Which pressure brings the lattice parameter a of Al2Cu (I4/mcm) to 5.978 Å? We accept anything within 0.010 Å. To find out, we run PBEsol in VASP. The catch is that runs exist for 0, 3, 6 and 9 GPa and for nothing in between.

At 6 GPa, the first run gives 5.899 Å. The value came out too low. What we know is that pressure usually shortens the lattice parameters. So 3 GPa is the sensible next step. It gives 5.945 Å. From a straight line through the last two runs, the target sits at roughly 0.8 GPa. Running at 0 GPa, the closest option, gives 5.996 Å. So no available setting meets the target of 5.978 Å. The neighbours 0 GPa and 3 GPa bracket it. Both results miss the tolerance. The nearer one is 0 GPa, giving 5.996 Å. A linear estimate puts the target at about 1.1 GPa.